### Screening crystals that contain oxygen for a target effective electron mass

Target: an effective electron mass of 2.271 mₑ, within 0.020 mₑ, among 10 crystals that contain oxygen. Each candidate is calculated in turn with PBEsol in CP2K. The crystal structures had been relaxed with r2SCAN before these calculations. Earlier calculations give the band gap for every candidate, as listed below.

```
candidate   structure  band gap (eV)
LuTa2AlO8          P2            3.6
LaLuAl2O6       P-3m1            3.2
HfSiGeSnO8       Cmmm            1.9
CdSiO3           C2/m            1.6
InAsO4         P3_121            2.4
ZrHf2GeO8        Cmmm            2.3
Ba3Zr2HfO9     P4/mmm            3.1
TaNbAg2O6          R3            1.9
KLaZrSnO6       P-42c            3.0
K3BrO           Pm-3m            0.8
```

As earlier results for crystals that contain oxygen show, a larger band gap usually means a larger effective electron mass. Candidates are chosen with this in mind. Run 1: TaNbAg2O6, with 0.727 mₑ. That is too low, so a crystal with a larger band gap is next: LuTa2AlO8, with a band gap of 3.6 eV. It gives 2.266 mₑ. Since this crystal fits, the search stops after two runs.